The question is at which biaxial strain in its plane the film height of Bi2Sb4Te9 (single layer) reaches 7.536 Å, within 0.020 Å. We answer it with PBE calculations in VASP. For this question, the choice is limited to -2, -1, 0, +1 and +2 %, since those are the only settings at which runs are possible.

Run 1 is at +2 % and yields 7.382 Å. We began at the edge of the range of settings, and the value fell short. The search can only continue on the remaining side, and the next candidate is 0 %, giving 7.534 Å. This falls inside the tolerance, so no further runs are needed. In total the search took two runs.